This search covers 15 crystals that contain tantalum. It seeks a Debye temperature of 355 K (tolerance 10 K) and calculates it with MACE-MPA-0 in MACE for one candidate at a time. Candidates and their mean nearest-neighbour distance, known from earlier calculations:

| candidate | mean nearest-neighbour distance (Å) |
|---|---|
| HfTaMoSi6 (P2) | 2.5717 |
| TiTaMo2 (Cmm2) | 2.6935 |
| TaNbCr2O8 (Imm2) | 1.9718 |
| Ta3Cu4 (I4/mmm) | 2.6296 |
| TaPbAsO6 (P312) | 1.9731 |
| TiTaCo (P3m1) | 2.5796 |
| Sr3Ta2SnO9 (P4/mmm) | 2.2015 |
| Ta4Fe4BiSb3 (P-43m) | 2.5571 |
| TiTaNbN3 (I4mm) | 2.1155 |
| MgTiTa2O8 (P2) | 1.9342 |
| TaMoC2 (P-6m2) | 2.2187 |
| TaAl3Rh2 (P4mm) | 2.5847 |
| Ta2NbSiC2 (P-3m1) | 2.2846 |
| TaAl2Ni (Heusler) | 2.6431 |
| Ta3W5 (Pmmm) | 2.7769 |

Guide for crystals that contain tantalum, from earlier results: a larger mean nearest-neighbour distance mostly comes with a lower Debye temperature.

Calculated first, TiTaMo2 has a Debye temperature of 331 K.

Below the target. A smaller mean nearest-neighbour distance is tried with Ta3Cu4 (2.6296 Å), which gives 262 K.

The rule of thumb fails for Ta3Cu4, whose result moved off target. Since mean nearest-neighbour distance is not all that counts, more candidates follow. To bring the value up, Ta2NbSiC2 follows, whose mean nearest-neighbour distance of 2.2846 Å is smaller. Result: 347 K.

With this result the search is complete: this crystal meets 355 K.